I search for the biaxial strain in the (0001) plane that brings the mean nearest-neighbour distance of Co9Mo (P-6m2) to 2.4904 Å ± 0.0005 Å, calculating with SevenNet-0 in SevenNet 0.13.0. I can run calculations only at the following settings: -1.6, -0.8, 0, +0.8 and +1.6 %.

My first run is at +1.6 %. It gives 2.4927 Å. So far the result is too high. Because stretching a crystal usually moves its atoms apart, the next run used +0.8 %. It gives 2.4922 Å. Fitting a straight line to the last two runs, I expect the target near −2.08 %. The run at −1.6 %, the nearest option, gives 2.4825 Å. A straight line through the last two runs reaches the target at about +0.35 %. The nearest available setting is 0 %, which gives 2.4907 Å. This result lies within the tolerance of the target, and I stop after four runs.